The aim is to find the pressure at which TiSiO4 (F-43m) has a volume per atom of 20.096 Å³, within 0.050 Å³. Method: PBEsol in Quantum ESPRESSO. Runs are possible only at the following settings: 0, 1.5, 3 and 6 GPa.

A run at 0 GPa yields 20.577 Å³. 3 GPa comes next, because pressure lowers the volume per atom and the value so far is too high. It gives 20.079 Å³. Close enough to the target. Search finished after two runs. Between the runs, the target of 20.096 Å³ lies at about 2.90 GPa.